Which of these 13 crystals of space group Fm-3m has a maximum zone-centre phonon frequency without LO shift of 182.7 cm⁻¹, to within 30.0 cm⁻¹? We work through them one at a time with MACE-MPA-0 in MACE.

The following table collects the mean nearest-neighbour distance of the candidates from earlier calculations.

| candidate | mean nearest-neighbour distance (Å) |
|---|---|
| Sr2ZrTiO6 | 2.165 |
| Sc2ZrCoO6 | 2.057 |
| CaGe2PbO6 | 2.091 |
| Na2YAgBr6 | 3.032 |
| KSn2BiO6 | 2.203 |
| FePd3 | 2.692 |
| Sr2SnPbO6 | 2.246 |
| Ca2TaBiO6 | 2.225 |
| Ca2TiTaO6 | 2.138 |
| La2TiCuS6 | 2.547 |
| Ba2ZrTiO6 | 2.205 |
| Ca2ZrTiO6 | 2.140 |
| NaLaTi2O6 | 2.114 |

Among crystals of space group Fm-3m, a larger mean nearest-neighbour distance mostly goes with a lower maximum zone-centre phonon frequency without LO shift, according to earlier results. This tells us where to look first.

For Sr2SnPbO6, the first candidate, the maximum zone-centre phonon frequency without LO shift is 746.0 cm⁻¹. The result is above the target. We move to a larger mean nearest-neighbour distance and pick Na2YAgBr6 (3.032 Å), which gives 184.9 cm⁻¹. That is within the tolerance, so this is the crystal we were looking for.